**Finding the share of Ge replaced by Zr that gives Si3Ge3N8 (R-3m) a desired formation energy**

We want to find the share of Ge replaced by Zr at which Si3Ge3N8 (R-3m) has a formation energy of -0.684 eV/atom, to within 0.020 eV/atom, using PBEsol calculations in Quantum ESPRESSO. Calculations are available only at the following settings: 0, 33.3, 66.7 and 100 %.

We begin at 66.7 % and obtain -0.945 eV/atom. The value is below the target, but a single run does not show the direction, so we try 100 % next and obtain -1.142 eV/atom. A linear estimate from the last two points puts the target near 23 %, so we run at 33.3 %, the closest setting, and obtain -0.752 eV/atom. That moved in the right direction without reaching the target. A run further on, at 0 %, gives -0.687 eV/atom. This is close enough to -0.684 eV/atom to end the search, which took four runs in total.